Calculations with PBE in VASP 6.6.1 are used to search 16 crystals of space group Amm2 for a minimum direct gap of 2.189 eV, within 0.100 eV. One candidate is calculated at a time. The candidates and their formation energy, as obtained in earlier calculations, are listed in the table below.

| candidate | formation energy (eV/atom) |
|---|---|
| MgCd2HgSe4 | −0.668 |
| CaTi2SnO6 | −2.752 |
| CsPbCl3 | −1.566 |
| Mg2ZrTiO6 | −2.787 |
| MgV2SiO8 | −2.283 |
| Au4SeS | 0.057 |
| Al4As3P | −0.517 |
| CaZn2CdO4 | −1.647 |
| RbLiTa2O6 | −2.605 |
| Ta2NbBiO10 | −2.191 |
| Cd2SeSO8 | −1.111 |
| SrTiO3 | −3.163 |
| KScTi2O6 | −2.901 |
| Ba2VSbO6 | −2.400 |
| Zn3CdS4 | −0.740 |
| Ba2TaBiO6 | −2.438 |

Previous results for crystals of space group Amm2 suggest that a higher formation energy is mostly accompanied by a smaller minimum direct gap. The next candidate is chosen on this basis.

Starting with CsPbCl3, the calculation yields a minimum direct gap of 2.381 eV. Since the result exceeds the target, the next candidate should have a higher formation energy. This is Cd2SeSO8 (−1.111 eV/atom), which gives 2.249 eV. This crystal matches the target of 2.189 eV within the tolerance. The search ends after two runs.